Goal: the strain along [001] under uniaxial stress where AlGa3O6 (Cm)'s transverse strain comes to 0.5 %, within 0.1 %. Calculations are done with SevenNet-0 in SevenNet 0.13.0. The choice of setting is limited to -1.5, -0.75, +0.75 and +1.5 %.

The first run is at +0.75 %. It gives -0.2 %. The value so far is too low. We know that a crystal that is stretched in one direction usually shrinks across it. So the next setting is -0.75 %. It gives 0.2 %. A straight line through the last two runs reaches the target at about -1.87 %. The nearest available setting is -1.5 %. It gives 0.5 %. This is within the tolerance of the target value. We stop here after three runs.

All runs described above are listed here in order.

| strain (%) | transverse strain (%) |
|---|---|
| 0.75 | -0.2 |
| -0.75 | 0.2 |
| -1.5 | 0.5 |